This search looks for the biaxial strain in the (001) plane at which the maximum zone-centre phonon frequency without LO shift of ScNiBi (half-Heusler) comes to 234.5 cm⁻¹, to within 1.0 cm⁻¹. PBE calculations, run in GPAW 26.7.0. Only -2.4, -1.6, -0.8 and 0 % are open for calculation.

At 0 % the result is 213.0 cm⁻¹. Run one sat at the edge of the available settings and came out too low. With one side left to search, -0.8 % is next. Result: 219.9 cm⁻¹. A straight line through the last two runs reaches the target near -2.49 %. Nearest available setting -2.4 % gives 234.1 cm⁻¹. That meets the target of 234.5 cm⁻¹ within tolerance. Search closed after three runs.

Runs so far, in the order they were carried out:

```
strain (%)  max. phonon at Γ, no LO shift (cm⁻¹)
0                                          213.0
-0.8                                       219.9
-2.4                                       234.1
```